Calculations with r2SCAN+D3(BJ) in VASP 6.6.1 were used to establish the strain along [11-20] under uniaxial stress at which Se (P3_221) attained a band gap of 0.68 eV, with a tolerance of 0.01 eV. These calculations were performed on structures previously relaxed with PBE+D3(BJ). The grid of settings comprised -1.6, -0.8, 0, +0.8 and +1.6 % only.

The initial setting was 0 %, giving 0.62 eV. The value was too low. To establish which way to proceed, a second run was carried out at +0.8 %, with the result 0.66 eV. The last step had moved in the right direction but not far enough, so the next run was made further on, at +1.6 %. It gave 0.68 eV. This was within the tolerance, and the search ended.